The task is to find the pressure at which K2CuBiBr6 (Fm-3m) has an effective hole mass of 0.382 mₑ, within 0.004 mₑ. The calculations are carried out with PBE in GPAW. Calculations can only be run at the following settings: 0, 1, 2 and 4 GPa.

A first run at 0 GPa yields 0.415 mₑ. At the extreme setting the value is too high. With no setting further out to try, the search has to continue on the opposite side, and 2 GPa is the next candidate. Its result is 0.362 mₑ. A straight line through the last two runs reaches the target at about 1.2 GPa. The nearest available setting is 1 GPa, which gives 0.385 mₑ. This is within the tolerance, so the search stops here.